We have 11 antimony-doped crystals that contain tin. We look for one with a change in volume per atom of 0.7 %, within 0.1 %. Each candidate is calculated separately with PBEsol, using VASP.

Start with what is known. Earlier calculations give the following distances to the site's neighbours for the candidates.

| candidate | crystal structure | defect | mean distance to neighbours (Å) |
|---|---|---|---|
| Si2GeSn3N8 | Imm2 | Sb-doped, cell of 28 atoms | 2.0936 |
| Si7SnC8 | Cm | Sb-doped, cell of 32 atoms | 2.0938 |
| BaAg2SnS4 | I222 | Sb-doped, cell of 32 atoms | 2.5106 |
| GeSnO4 | Pmn2_1 | Sb-doped, cell of 24 atoms | 2.0365 |
| TiSnO4 | F-43m | Sb-doped, cell of 24 atoms | 1.9204 |
| Si2SnN4 | Pm | Sb-doped, cell of 28 atoms | 2.0382 |
| Ge2SnN4 | P2_1/m | Sb-doped, cell of 42 atoms | 2.0337 |
| HfSnS4 | P2_1 | Sb-doped, cell of 24 atoms | 2.5404 |
| Sn2PbS3 | P-3m1 | Sb-doped, cell of 24 atoms | 2.8350 |
| Si3Sn | P3m1 | Sb-doped, cell of 36 atoms | 2.5748 |
| GeSn | P3m1 | Sb-doped, cell of 24 atoms | 2.7755 |

What do earlier results tell us? For antimony-doped crystals that contain tin, the change in volume per atom is mostly smaller when the distance to the site's neighbours is larger. We pick candidates with this in mind.

1. The search begins with Sb-doped HfSnS4, which gives 11.2 %.
2. We are too high. A crystal with a larger distance to the site's neighbours should help. Sb-doped Sn2PbS3 has 2.8350 Å and gives 0.8 %.

This crystal is the one we were looking for.